### Finding the share of Sb replaced by Te at which AlGa2InSb4 (Pm) reaches a target lattice parameter a

At what share of Sb replaced by Te is the lattice parameter a of AlGa2InSb4 (Pm) 6.338 Å, to within 0.004 Å? We find out with SevenNet-l3i5 calculations in SevenNet 0.13.0. Runs are possible only at 0, 6.25, 12.5 and 25 %.

The first try uses 0 % and yields 6.320 Å.

The first run uses the setting at one end of the range and gives a value that is too low. Only settings on one side remain, so 6.25 % comes next. It gives 6.328 Å.

A straight line through the last two runs reaches the target near 14.1 %. The nearest available setting is 12.5 %, which gives 6.341 Å.

That is within the tolerance. The search ends after three runs.